Setting the minimum direct gap of NaBr (rock salt) by varying the biaxial strain in the (001) plane

The biaxial strain in the (001) plane at which the minimum direct gap of NaBr (rock salt) reaches 4.173 eV, within 0.008 eV, is sought by calculations with PBEsol in VASP 6.6.1. Calculations are available for -3.6, -2.4, -1.2 and 0 % only.

A first run at 0 % gives 4.080 eV. The first run was made at the extreme setting and gave a value that is too low, so only settings on one side remain. The next run, at -1.2 %, gives 4.127 eV. The target is estimated at about -2.4 % by a straight line through the last two points. A run at -2.4 %, the nearest available setting, gives 4.179 eV. The target of 4.173 eV is met within the tolerance, and the search is stopped.

All runs described above are listed below in the order in which they were made.

```
strain (%)  minimum direct gap (eV)
0                             4.080
-1.2                          4.127
-2.4                          4.179
```